Question: which of 13 crystals of space group C2 that contain sulfur has a minimum direct gap of 2.328 eV, within 0.100 eV? The minimum direct gap is calculated with PBEsol in Quantum ESPRESSO, one candidate at a time.

Known mean atomic mass of the candidates:

\begin{tabular}{lr}
\hline
candidate & mean atomic mass (u) \\
\hline
K2Hg3Sn2S8 & 78 \\
CaAlInTe2S2 & 72 \\
CdHgSnSe2S2 & 93 \\
Li6HS2Cl & 14 \\
V2ZnCdS7 & 46 \\
K2Hg3Si2S8 & 66 \\
Li6HS2I & 23 \\
SiGeSn2Se4S4 & 65 \\
Li6HS2Br & 19 \\
SiS2 & 31 \\
In2Au2S3O3 & 77 \\
CaCu2GeSe2S2 & 58 \\
MgCu2GeSe2S2 & 56 \\
\hline
\end{tabular}

In earlier results for crystals of space group C2 that contain sulfur, mean atomic mass and minimum direct gap mostly move in opposite directions, with a higher mean atomic mass corresponding to a smaller minimum direct gap. Candidates are chosen accordingly.

1. Starting with In2Au2S3O3 gives 0.874 eV.
2. Since the result falls short of the target, the search turns to V2ZnCdS7, whose mean atomic mass is lower, at 46 u. Its result is 0.506 eV.
3. The rule fails for V2ZnCdS7, whose result is further from the target. The mean atomic mass is not all that counts. Since the result falls short of the target, the search turns to Li6HS2Cl, whose mean atomic mass is lower, at 14 u. Its result is 3.809 eV.
4. A straight line through the last two results puts the target at a mean atomic mass of about 28 u. Of the remaining candidates, SiS2 comes nearest (31 u). It gives 2.353 eV.

With a deviation from 2.328 eV inside the tolerance, this crystal is the one sought.